For GaInAsP (P3m1), the biaxial strain in the (0001) plane is to be found at which the maximum zone-centre phonon frequency without LO shift comes to 322.4 cm⁻¹, with a tolerance of 0.8 cm⁻¹. The runs are done with GFN1-xTB in tblite 0.8.0. No settings other than -2.4, -1.6, -0.8 and 0 % are accessible for the runs.

At -1.6 %, a value of 325.6 cm⁻¹ is found in the first run. This is too high, and with one run it is not yet known which way to go. A second run is made at -2.4 %, giving 336.7 cm⁻¹.

Going this way led away from the target, so -0.8 % is calculated instead, with 321.9 cm⁻¹ as the result. The target of 322.4 cm⁻¹ is reached within the tolerance. No further settings were tried. About -0.908 % is obtained by interpolation as the setting for exactly 322.4 cm⁻¹.